This section seeks the biaxial strain in the (0001) plane at which TaMnB4 (R3m) attains a maximum atomic spin moment of 1.376 μB, to within 0.008 μB, using PBE as implemented in VASP. The geometries were not relaxed anew here, but taken from an earlier relaxation with PBEsol. Calculations are available only at -2, -1, 0, +1 and +2 %, so the answer can be given only in terms of these settings.

At 0 %, the initial run produces 1.445 μB. Since the result is too high and the direction of change is not yet known, a second run is carried out at +1 %, which yields 1.490 μB. Drawing a straight line through the two most recent runs places the target at roughly -1.5 %, so the next run is made at the nearest available setting, -2 %, and gives 1.381 μB. The result is thus within the tolerance, which concludes the search after three runs.